Search over share of Mn replaced by Fe for the wanted net spin moment per atom of MnCoP (P-62m)

For MnCoP (P-62m), we are looking for the share of Mn replaced by Fe that gives a net spin moment per atom of 0.791 μB within 0.010 μB. Each run is a PBEsol calculation in Quantum ESPRESSO. Only 0, 33.3, 66.7 and 100 % are open to us as settings for the runs.

Starting from 100 %, we get 0.702 μB. A value that is too low from the very end of the range narrows things down to one side. Our next run therefore used 33.3 %, and it returned 0.894 μB. From the last two points, a straight line hits the target at roughly 69 %. The closest setting on offer is 66.7 %, with a result of 0.796 μB. We are now within the tolerance of the target, so no further runs are needed. In total the search took three runs.